I search for the biaxial strain in the (001) plane that gives Hf3SnO8 (Amm2) a band gap of 2.876 eV (tolerance 0.040 eV), calculating with LDA in GPAW 26.7.0. The settings available to me are 0, +1.2, +2.4 and +3.6 %, and no others.

I start at 0 %, which gives 3.048 eV. The first run already sat at an end of the available settings and gave a value that is too high. Only one direction is left to try. I took +2.4 %, which gives 2.581 eV. Taking the last two points as a straight line puts the target at roughly +0.9 %, so I go to +1.2 %, the nearest setting. It gives 2.868 eV. That is inside the tolerance, and I need no further runs.